Using PET-MAD-S 1.6 in UPET 0.3.1, we looked for the biaxial strain in the (010) plane at which the strain normal to the plane of HfWO5 (Pmn2_1) comes to 0.3 %, allowing a deviation of 0.1 %. The available runs are restricted to -1, -0.5, +0.5 and +1 %, and intermediate settings were not computed.

At +0.5 %, the starting point, the result is -0.3 %. It is known that a crystal that is stretched in a plane usually gets thinner across it. As the value so far is too low, the search turned to -0.5 %, where the result was 0.3 %. With this the target of 0.3 % is met within the tolerance, and the search is complete.